Using PET-OMAD-S+D3(BJ) in UPET, we look for the strain along [010] under uniaxial stress that brings the uniaxial stress of SiO2 (C2) to 0.59 GPa, within 0.10 GPa. The set of allowed settings is limited to -2, -1, +1 and +2 %.

At -2 %, the first run gives a value of -1.26 GPa. At this point the value is too low. It is known that more stretching needs more tensile stress, so the search moves to -1 %. The result there is -0.67 GPa. If we draw a straight line through the last two results, it meets the target at roughly +1.1 %. We use the closest setting, +1 %, and obtain 0.64 GPa. With this result close enough to 0.59 GPa, the search ends after three runs.